Using VASP with PBEsol, candidates from 8 crystals of space group P-4m2 that contain bismuth are calculated one by one until the shear modulus matches 62 GPa within 1 GPa. The table below lists the formation energy of every candidate, taken from earlier calculations.

```
candidate   formation energy (eV/atom)
In2BiSb                         -0.002
ZrTiCo2Bi2                      -0.415
Al2BiAs                         -0.108
Al4Bi2SbAs                      -0.045
Al4Bi3As                         0.012
In2BiP                           0.007
GaInBiAs                        -0.036
In2BiAs                         -0.026
```

Among crystals of space group P-4m2 that contain bismuth, earlier results show that a higher formation energy mostly goes with a lower shear modulus. We use this to choose the next candidate. First, In2BiP is calculated, giving 18 GPa. Too low. A lower formation energy is needed, so Al2BiAs (-0.108 eV/atom) is next, giving 30 GPa. Drawing a straight line through the last two results gives a formation energy of about -0.415 eV/atom. The closest remaining candidate is ZrTiCo2Bi2, at -0.415 eV/atom, which gives 62 GPa. That is within the tolerance, so this crystal is the answer, found after three runs.